Which of 10 crystals that contain iron has a maximum zone-centre phonon frequency without LO shift of 214 cm⁻¹, within 20 cm⁻¹? We calculate the maximum zone-centre phonon frequency without LO shift with PBE in VASP, one candidate at a time. The table below lists the volume per atom for each candidate, taken from earlier calculations.

\begin{tabular}{lrr}
\hline
candidate & structure & volume per atom (Å³) \\
\hline
BaHfFe2O6 & R3 & 12.691 \\
AlFe2W & Heusler & 12.533 \\
InFe3 & Cu3Au type & 13.833 \\
Ca2FeH6 & Fm-3m & 9.620 \\
FeAg3 & Cu3Au type & 16.788 \\
FeNi2Mo & P4/mmm & 12.311 \\
TiFeP & half-Heusler & 13.735 \\
Fe2CoAu & P4/mmm & 13.344 \\
FeCuSe2 & P3m1 & 21.551 \\
ZnFeNiSn & P4mm & 14.522 \\
\hline
\end{tabular}

Earlier results for crystals that contain iron show that those with a larger volume per atom mostly have a lower maximum zone-centre phonon frequency without LO shift. We use this to guide the choice.

1. First we calculate InFe3 and obtain 257 cm⁻¹.
2. The result is above the target. We therefore pick a crystal with a larger volume per atom, ZnFeNiSn (14.522 Å³), and get 208 cm⁻¹.

This is within the tolerance, so this crystal is the one we were looking for.